Among 14 crystals that contain oxygen, I searched for one whose band gap equals 3.19 eV to within 0.10 eV, using PBEsol calculations in GPAW, one candidate at a time. From earlier calculations, I have the following values of formation energy for the candidates.

```
candidate    structure  formation energy (eV/atom)
LuPO4           P6_422                     −2.9644
SrNbCrPbO6       F-43m                     −2.3901
HfTa3O8           C2/m                     −2.8012
BaCdC2O6          R-3m                     −1.8295
Ca2ZrSnO6        Fm-3m                     −2.7212
KYSn2O6          Fm-3m                     −1.9810
HfRuSn2O6         C2/m                     −1.7223
BaCaHf2O6       P4/mmm                     −3.3211
LaScAl2O6        Fm-3m                     −3.1212
KVSO              Pmm2                     −1.3422
Mg3Zn3Cd2O8         Cm                     −1.7682
CaSc2ZrO6          R32                     −3.3275
BaTi2PbO6        Fm-3m                     −2.7639
WMo2TeO12           Cm                     −1.7376
```

In earlier results for crystals that contain oxygen, the ones whose formation energy is higher mostly have a band gap that is smaller. This trend, which I apply only within crystals that contain oxygen, guided the choice. The band gap of Mg3Zn3Cd2O8, the first candidate, is 0.60 eV. The value is below the target. Moving to a lower formation energy, I calculated HfTa3O8, whose formation energy is −2.8012 eV/atom, and found 0.00 eV. The result for HfTa3O8 moved away from the target, contrary to the rule of thumb, so the formation energy is clearly not the only factor. I continued the search from here. To raise the result, I turned to CaSc2ZrO6, which has a lower formation energy of −3.3275 eV/atom. Its result is 3.13 eV. With this result, the crystal meets the target value 3.19 eV, and no further candidates were needed.